Among 15 crystals of space group P4/mmm that contain oxygen, one with a volume per atom of 12.448 Å³ (tolerance 0.200 Å³) is sought. Candidates are calculated one by one using SevenNet-0 in SevenNet 0.13.0.

The mean atomic mass is already known for all candidates and is listed as follows.

```
candidate,mean atomic mass (u)
Ba2Sn3PbO9,65.47
Sr2HfSnO6,56.84
Sr2ZrSnO6,48.12
LuYAl2O6,41.38
CaZrAl2O6,28.13
LaTiSO2,50.17
Ca2TiSbO6,34.58
BaHfAl2O6,46.58
BaSr2Sn3O9,54.18
NaLiTa2O6,48.78
LuYSc2O6,44.98
Mg2HfNbO6,41.60
Ba2YBiO6,66.85
Sr2TiSnO6,43.78
KNaNb2O6,34.39
```

The choice of candidates follows a trend seen earlier for crystals of space group P4/mmm that contain oxygen. Where the mean atomic mass is higher, the volume per atom is mostly larger as well. Starting with LuYAl2O6, the calculated volume per atom is 10.084 Å³. The result is too low. BaSr2Sn3O9, with a higher mean atomic mass (54.18 u), follows and gives 14.166 Å³. A straight line through the two latest points meets the target near a mean atomic mass of 48.79 u, so NaLiTa2O6 (48.78 u) is chosen. Result: 12.545 Å³. That matches the target of 12.448 Å³, so this crystal is the one sought. The search is complete after three runs.